For Cd (hcp), at which pressure does the density come to 9.228 g/cm³ within 0.020 g/cm³? This is settled by PBEsol calculations in Quantum ESPRESSO. For reference, the available settings are 0, 1, 2 and 3 GPa, and no others.

First run at 0 GPa: 8.814 g/cm³. Current result too low. Physically, pressure raises the density. That points towards 1 GPa, which returns 8.965 g/cm³. On a straight line through the last two results, the target would lie at about 2.7 GPa. The nearest setting to hand is 3 GPa. It gives 9.235 g/cm³. That is near enough to 9.228 g/cm³. Search finished after three runs.